The aim is to find the shear strain between [1-100] and [11-20] that gives Zr2Hf3S10 (P-3m1) a minimum direct gap of 1.35 eV, to within 0.01 eV. Runs with PBE+D3(BJ) in GPAW settle the question. Runs are available only at the following settings: 0, +1.5, +3 and +4.5 %.

At 0 %, the starting point, the result is 1.41 eV. A first run at the edge of the range gave too high a value. There is nothing further out to try, so the search moves inward to +3 %, which yields 1.29 eV. From a straight line through the two latest results, the target should be reached at roughly +1.5 %. At +1.5 %, the nearest setting available, the result is 1.35 eV. That falls within the tolerance, which completes the search in three runs.